Crystals that contain antimony: selecting by minimum direct gap

Question: which of 10 crystals that contain antimony has a minimum direct gap of 1.01 eV, within 0.04 eV? The minimum direct gap is calculated with r2SCAN in the unnamed plane-wave code, one candidate at a time.

From earlier calculations, the volume per atom is known for every candidate. It is listed below.

| candidate | structure | volume per atom (Å³) |
|---|---|---|
| Ga4GeSb2Se | I-42m | 26.333 |
| Ga4SbAsP2 | I-42m | 22.827 |
| Al3Sb2P | P3m1 | 26.317 |
| NaSbSe2 | R-3m | 25.839 |
| In4SbAsP2 | I-42m | 28.612 |
| Ga6Sb2AsP3 | C2 | 23.313 |
| Al3GaSb4 | R3m | 29.318 |
| SbAsO4 | Pnna | 12.656 |
| AlIn2SbN4 | I-4 | 14.858 |
| Al4SbAsP2 | I-42m | 23.120 |

Earlier results for crystals that contain antimony show a trend. Those with a larger volume per atom mostly have a smaller minimum direct gap. This guides the choice.

For Ga4GeSb2Se, the first candidate, the calculation gives 0.33 eV. Too low. Next comes a crystal with a smaller volume per atom, Ga4SbAsP2 (22.827 Å³). Result: 0.99 eV. That is close enough to 1.01 eV. This crystal is the answer.